**Matching a target band gap within crystals that contain arsenic**

The aim is to find which of 11 crystals that contain arsenic has a band gap of 0.75 eV within 0.04 eV. Calculations with PBEsol in FLEUR treat the candidates one after the other. Before computing these values, we optimize the structures with r2SCAN.

The following table gives the known mean atomic mass of each candidate.

```
candidate,mean atomic mass (u)
Sc2AsTe (R-3m),73
AlIn2As3 (I-4m2),80
InAs (wurtzite),95
Al3CuAs2Te2 (P-4m2),69
BeCdGe2As4 (I-4),71
B3As2P (Imm2),36
Al4SbAs2P (P-42m),51
NaLi2As (Heusler),28
Al3As2P (I-4m2),44
In2AsN (R3m),80
Li9Sb2As (Immm),32
```

The choice of candidates follows a trend seen in earlier results for crystals that contain arsenic. In these, a higher mean atomic mass usually comes with a smaller band gap. The first candidate is Sc2AsTe, whose band gap comes out at 0.00 eV. Since the result is too low, the next candidate has a lower mean atomic mass. Li9Sb2As (32 u) gives 0.75 eV. The value matches the target of 0.75 eV within the tolerance, so this crystal ends the search after two runs.